For CrMoSe6 (Pm), I'm looking for the pressure that gives a lattice parameter b of 7.0338 Å ± 0.0200 Å, using rVV10 in the unnamed code. For this check, the available settings are 0, 1.5, 3 and 4.5 GPa, so the answer has to come from one of those.

First run at 0 GPa: 7.1758 Å. Pressure usually shortens the lattice parameters. Given that the value is too high, 1.5 GPa is the sensible next setting, and it gives 7.0212 Å.

That meets the target of 7.0338 Å within the tolerance. The search is finished. If one wanted exactly 7.0338 Å, interpolation points to about 1.38 GPa.